To find the pressure at which the lattice parameter c of ZnHgTeS (R3m) is 19.96 Å, within 0.04 Å, I ran a series of calculations with revPBE+D3(BJ) in VASP 6.6.1. The settings open to us are 0, 2, 4, 6 and 8 GPa, and no other values can be run.

My starting point was 0 GPa, and the result there was 20.55 Å. The value so far was too high, and since pressure usually shortens the lattice parameters, the next setting had to lie on the side that corrects this. I chose 4 GPa, which gave 20.14 Å. On a straight line through the previous two points the target falls at about 5.8 GPa. Taking the nearest setting, 6 GPa, gave 19.97 Å. Since this lies within the tolerance, the search was complete after three runs.

The runs I mentioned are gathered in the following table, in the same order as I ran them.

| pressure (GPa) | c (Å) |
|---|---|
| 0 | 20.55 |
| 4 | 20.14 |
| 6 | 19.97 |